Setting the change in volume per atom of LaFeBi2O6 (R3) by varying the pressure

We determine the pressure at which LaFeBi2O6 (R3) has a change in volume per atom of -14.89 %. The tolerance is 0.50 %. Calculations use PBEsol as implemented in VASP. Calculations are available only at 5, 10, 15 and 20 GPa.

We begin with 15 GPa, which gives -12.24 %.
The result lies above the target. A second run at 10 GPa is needed to find the direction. It yields -9.21 %.
A straight line through the last two runs reaches the target near 19.4 GPa. The nearest available setting is 20 GPa. It gives -14.70 %.
With this result inside the tolerance, the search stops.

The table below gives every run in chronological order.

```
pressure (GPa),change in volume (%)
15,-12.24
10,-9.21
20,-14.70
```